## Search among crystals that contain yttrium for a target elastic constant C12

I looked among 11 crystals that contain yttrium for an elastic constant C12 of 64 GPa, within 3 GPa. The elastic constant C12 was calculated for one candidate after another, with r2SCAN in the unnamed code.

For each candidate, the formation energy is already known from earlier calculations. I collect these values in the following table.

| candidate | formation energy (eV/atom) |
|---|---|
| YGaN2 (P4/mmm) | −0.79 |
| Y3Sc2InN6 (P3m1) | −1.66 |
| YCuO2 (R-3m) | −2.60 |
| YGa2InO6 (P-3m1) | −2.46 |
| YRh (CsCl type) | −0.89 |
| Y3CdN (Pm-3m) | −1.02 |
| YSc2N3 (P-3m1) | −2.07 |
| LaYGa2O6 (P4/mmm) | −2.84 |
| YB2 (P6/mmm) | −0.64 |
| YAlN2 (P4/mmm) | −1.19 |
| Y2ScGaN4 (R-3m) | −1.49 |

For crystals that contain yttrium, earlier results indicate that a higher formation energy mostly goes with a smaller value of elastic constant C12, and I chose the candidates with this in mind.

I started with YRh, which gives 94 GPa. That is too high, so I turned next to a crystal with a higher formation energy: YB2, whose formation energy is −0.64 eV/atom. It gives 49 GPa. A straight line through the last two results puts the target at a formation energy of about −0.72 eV/atom. Of the remaining candidates, YGaN2 comes closest (−0.79 eV/atom), and it gives 63 GPa. This crystal meets the target of 64 GPa, and I ended the search here.